Which of 11 crystals of the WC type has a Fermi velocity of 3.53 ×10⁵ m/s, within 0.10 ×10⁵ m/s? The Fermi velocity is calculated for one candidate at a time, with PBE in CP2K. The geometries used here were relaxed with another method, PBEsol.

Each candidate's mean atomic mass is known in advance. It is given below.

| candidate | mean atomic mass (u) |
|---|---|
| LiRh | 54.9 |
| CdCo | 85.7 |
| MgCo | 41.6 |
| AuPd | 151.7 |
| TiV | 49.4 |
| RhMo | 99.4 |
| LuMg | 99.6 |
| TiCo | 53.4 |
| CoRh | 80.9 |
| ZnCo | 62.2 |
| WP | 107.4 |

The rule for crystals of the WC type is simple. A higher mean atomic mass mostly comes with a higher Fermi velocity. So mean atomic mass guides the search.

1. The first candidate is WP. Its Fermi velocity comes out as 6.91 ×10⁵ m/s.
2. That is too high. So a crystal with a lower mean atomic mass is next: TiV, with 49.4 u. It gives 2.51 ×10⁵ m/s.
3. Draw a straight line through the last two results. It meets the target at a mean atomic mass of about 62.8 u. So we try ZnCo, whose mean atomic mass is 62.2 u. It gives 2.86 ×10⁵ m/s.
4. A straight line through the last two results puts the target at a mean atomic mass of about 86.7 u. Of those left, CdCo comes nearest, with 85.7 u. It gives 2.69 ×10⁵ m/s.
5. The result for CdCo moved away from the target. This goes against the rule of thumb. So the mean atomic mass is not all that counts. The search goes on. Since the value is too low, the next choice is LuMg, with a higher mean atomic mass of 99.6 u. The calculation returns 3.45 ×10⁵ m/s.

This crystal fits. The search stops here.